Searching crystals of space group Cmmm for a given formation energy

The aim is a crystal with a formation energy of 0.55 eV/atom, within 0.08 eV/atom, chosen from 12 crystals of space group Cmmm. Candidates are calculated one by one with optB88-vdW in CP2K 2026.2.

The following table gives the mean atomic mass of the candidates, which is known beforehand.

```
candidate  mean atomic mass (u)
AgW                       145.9
Zr3HfC4                    62.5
TiMo                       71.9
Zr3HfN4                    63.5
NbSbCl8                    49.8
AlWS4                      56.5
ZrSi                       59.7
Zr3HfC2N2                  63.0
Al4CuRu                    45.4
AgMo                      101.9
TaSi                      104.5
HfSi                      103.3
```

For crystals of space group Cmmm, I know from earlier results that the formation energy mostly rises with the mean atomic mass. Where I need a higher formation energy, I pick a candidate whose mean atomic mass is higher.

To begin, I calculate TiMo and obtain a formation energy of -0.11 eV/atom.

That is too low, so I turn to a crystal with a higher mean atomic mass: AgMo, at 101.9 u. It gives 0.50 eV/atom.

That is within the tolerance, so this is the crystal I was looking for.